# Search among crystals of space group Pmm2 for a specified density

The aim is to identify, among 13 crystals of space group Pmm2, one whose density equals 5.6 g/cm³ within 0.1 g/cm³. Each candidate is calculated separately in SIESTA using WC. The following table lists the candidates together with their mean atomic mass, which is already known.

```
candidate,mean atomic mass (u)
BaZr2SnO6,53.4
Co2Ni3PdRu2,75.3
BaSnTeS,103.9
CaMgAsI,66.6
GaIn3SbP3,78.6
GaInBiAs,117.1
SnPb3S4,108.6
GaIn3As4,89.2
GaInAsP,72.6
CaZnSO,38.4
GaIn3Sb4,112.7
CdHgTeSe,129.9
BaCrTeS,87.2
```

For crystals of space group Pmm2, previous results show a tendency for the density to be higher where the mean atomic mass is higher. This is used to guide the search.

The initial calculation, for CaMgAsI, returns 3.1 g/cm³. With the value too low, BaSnTeS is chosen next for its higher mean atomic mass of 103.9 u. The calculation returns 5.2 g/cm³. From the last two results, a linear estimate suggests a mean atomic mass of about 111.0 u. The nearest candidate still available is GaIn3Sb4, with a mean atomic mass of 112.7 u. It returns 5.6 g/cm³. This is close enough to the target of 5.6 g/cm³, and the search concludes with this crystal after three runs.